A search among crystals with the half-Heusler structure for a crystal with a given mean nearest-neighbour distance

The task is to find, among 12 crystals with the half-Heusler structure, a crystal with a mean nearest-neighbour distance of 2.3235 Å to within 0.0200 Å. Each candidate is calculated in turn with PBEsol in VASP 6.6.1.

For each candidate, the mean atomic mass is already available, as shown in the following table.

| candidate | mean atomic mass (u) |
|---|---|
| MnAuSb | 125 |
| LiPtSi | 77 |
| HfPtSi | 134 |
| ScZnSb | 77 |
| LiGaGe | 50 |
| TiCoP | 46 |
| PdSiC | 49 |
| YCdPb | 136 |
| PdMoSi | 77 |
| HoPtBi | 190 |
| LuCdSn | 135 |
| NiReSb | 122 |

Previous results for crystals with the half-Heusler structure suggest that their mean nearest-neighbour distance mostly rises with the mean atomic mass, being larger where the mean atomic mass is higher. This relation guided which candidates were tried.

We begin with LuCdSn, which gives 2.9235 Å.

With the result too high, the search moves to TiCoP, whose mean atomic mass of 46 u is lower, and obtains 2.3334 Å.

That places it within the tolerance, and the search concludes after two runs.